Which of these 9 crystals that contain hafnium reaches a band gap of 2.91 eV within 0.10 eV? Running them in turn with PBE in SIESTA 5.4.2. Table of candidates with their known mean atomic mass:

| candidate | structure | mean atomic mass (u) |
|---|---|---|
| KScHf2O6 | Amm2 | 53.70 |
| Hf6GaSn | P-6m2 | 157.42 |
| Zr3Hf | P6_3/mmc | 113.04 |
| Zr5HfTi4Si6 | Amm2 | 62.16 |
| ZrHf2TiO8 | Pmm2 | 52.01 |
| Ba2ZrHf3Sn2O12 | Cm | 66.54 |
| HfGeO4 | P-42_1m | 52.52 |
| Ba2Mg3ZrHfCo2 | Pm | 81.68 |
| HfTaRe | Imma | 181.88 |

Earlier results on crystals that contain hafnium: as the mean atomic mass rises, the band gap mostly falls. A higher mean atomic mass usually means a smaller band gap. This guides which candidate to try. KScHf2O6 first. Result: 3.36 eV. Over target, so higher mean atomic mass next. Candidate Ba2ZrHf3Sn2O12, mean atomic mass 66.54 u. Result: 3.19 eV. From the last two results, a straight line points to a mean atomic mass of about 87.69 u. Ran Ba2Mg3ZrHfCo2 (81.68 u): 0.00 eV. Search stopped. The results so far and the search rule say the wanted crystal should have a mean atomic mass between 66.54 u and 81.68 u. No untried candidate falls in that range. Closest result: Ba2ZrHf3Sn2O12, with 3.19 eV.